**The formation energy across crystals of four elements: finding a match to a target**

The task is to find, among 10 crystals of four elements, a crystal whose formation energy is −0.94 eV/atom to within 0.09 eV/atom. Candidates are computed one by one with PBEsol in VASP 6.6.1.

The following table collects the mean nearest-neighbour distance of the candidates, as found in earlier calculations.

```
candidate,mean nearest-neighbour distance (Å)
ZrHf2Nb2N5 (Immm),2.213
Ni2Ru5Si2Ge2 (P3m1),2.449
Ti2NbMoO8 (C222),1.971
VPtSiGe (Pm),2.462
ZnCdSn2O4 (P4/mmm),2.378
ZrZnAl2N4 (Pm),1.924
CaGeBP (P4/nmm),2.229
NaLiNb2O6 (R3),1.962
NbVSiC (R3m),2.204
SrTaNiAs2 (I-4m2),2.652
```

Among crystals of four elements, a larger mean nearest-neighbour distance has mostly gone together with a higher formation energy in earlier results, and we use this to choose. The search begins with ZrZnAl2N4, which gives −1.16 eV/atom. To bring the value up, we pick NaLiNb2O6, whose mean nearest-neighbour distance of 1.962 Å is larger. This yields −2.62 eV/atom. Here the rule of thumb fails, since NaLiNb2O6 moves the result away from the target. We bear in mind that the mean nearest-neighbour distance is not all that counts and continue. To bring the value up, we pick ZnCdSn2O4, whose mean nearest-neighbour distance of 2.378 Å is larger. This yields −0.94 eV/atom. This is the crystal we were looking for, and the search ends here.